**Crystals with the antifluorite structure screened for a target maximum zone-centre phonon frequency without LO shift**

The aim is to identify, among 10 crystals with the antifluorite structure, one with a maximum zone-centre phonon frequency without LO shift of 353.80 cm⁻¹ (within 10.00 cm⁻¹), calculating candidates one after another with PBE in VASP.

The volume per atom of each candidate, known from earlier calculations, is listed in the following table.

<table>
<tr><th>candidate</th><th>volume per atom (Å³)</th></tr>
<tr><td>Mg2Si</td><td>21.4</td></tr>
<tr><td>Cu2Ru</td><td>15.8</td></tr>
<tr><td>Mg2Ge</td><td>22.0</td></tr>
<tr><td>Rb2Te</td><td>53.1</td></tr>
<tr><td>Cu2Te</td><td>19.6</td></tr>
<tr><td>Be2B</td><td>8.0</td></tr>
<tr><td>Ga2Pt</td><td>18.1</td></tr>
<tr><td>Na2S</td><td>23.5</td></tr>
<tr><td>Cs2Te</td><td>61.0</td></tr>
<tr><td>Hg2Sn</td><td>29.8</td></tr>
</table>

Among crystals with the antifluorite structure, a larger volume per atom has mostly gone with a lower maximum zone-centre phonon frequency without LO shift in earlier results, and the choice of candidates follows this trend.

1. The first candidate is Cs2Te, with a calculated maximum zone-centre phonon frequency without LO shift of 67.38 cm⁻¹.
2. Since the value falls short, a candidate with a smaller volume per atom comes next. That is Hg2Sn (29.8 Å³), which gives 72.73 cm⁻¹.
3. Since the value is below the target, the next choice is Be2B, whose volume per atom is smaller at 8.0 Å³. The result is 689.66 cm⁻¹.
4. A straight line through the last two results puts the target at a volume per atom of about 19.9 Å³. Of the remaining candidates, Cu2Te comes nearest (19.6 Å³) and gives 104.10 cm⁻¹.
5. From a straight line through the two most recent results, the target corresponds to a volume per atom of roughly 14.7 Å³. The nearest remaining candidate, Cu2Ru (15.8 Å³), gives 214.28 cm⁻¹.

At the end of the search, no candidate matched. The results so far, combined with the rule that guided the selection, narrow the expected volume per atom to values between 8.0 Å³ and 15.8 Å³. No candidate left untried falls within these bounds. The closest result, 214.28 cm⁻¹, was obtained for Cu2Ru over five runs in total.